Among 8 sheets that contain tellurium, we search for one with an ionisation energy of 4.475 eV within 0.040 eV, calculating each candidate separately with LAK in VASP. These values were computed on structures relaxed beforehand with PBE+D3(BJ). From earlier calculations we already have the band gap for every candidate:

```
candidate                  form  band gap (eV)
InTe               single layer          2.109
Sc2Te3             single layer          0.801
Ga2TeSe                2 layers          1.602
Bi2Te2Se               3 layers          0.696
Sb2Te3                 2 layers          0.411
MnBi2Te4               2 layers          0.815
BiSb3Te6               2 layers          0.548
Bi2TeSe2   parallel, Se over Se          1.456
```

Here we rely on earlier results for sheets that contain tellurium, in which a larger band gap mostly goes together with a higher ionisation energy.

A first calculation on MnBi2Te4 returns 4.585 eV.

Too high, then. Next is Bi2Te2Se, whose band gap of 0.696 eV is smaller, and it yields 4.946 eV.

For Bi2Te2Se, the outcome runs against the tendency, so band gap does not account for everything. The search goes on. To bring the result down, the search picks a crystal with a smaller band gap: Sb2Te3 (0.411 eV). It gives 4.474 eV.

With this crystal the search ends after three runs.